Candidates for a target band gap among crystals that contain aluminium

Objective: identify which of 12 crystals that contain aluminium has a band gap of 3.615 eV, within 0.100 eV. The band gap is calculated with RPBE in GPAW 26.7.0, one candidate at a time. Before these calculations, all structures had been relaxed with PBE.

For guidance, the already known mean atomic mass of the candidates is tabulated below.

| candidate | structure | mean atomic mass (u) |
|---|---|---|
| Al3InAs2N2 | P3m1 | 46.7 |
| YAl2InO6 | R3 | 35.4 |
| LaYAl2O6 | P-3m1 | 37.8 |
| Al6Co2Ni3Cu | Cm | 43.3 |
| Ti2Al3Co3 | P-4m2 | 44.2 |
| Al2GaAsP2 | Cm | 43.4 |
| AlN | zinc blende | 20.5 |
| Sr2TaAlO6 | Fm-3m | 47.9 |
| Al3GaSbAs2P | Amm2 | 56.7 |
| LuYAl2O6 | R32 | 41.4 |
| AlGaCoRu | P4mm | 64.2 |
| TiAl2Ni2W | Imm2 | 67.2 |

The choice of candidate follows a trend seen in earlier results for crystals that contain aluminium. There, a higher mean atomic mass mostly comes with a smaller band gap.

Al3GaSbAs2P is calculated first. Its band gap is 0.757 eV.

The result is below the target, so the next candidate has a lower mean atomic mass: LaYAl2O6, at 37.8 u. It gives 3.563 eV.

The target of 3.615 eV is met by this crystal, and the search stops here.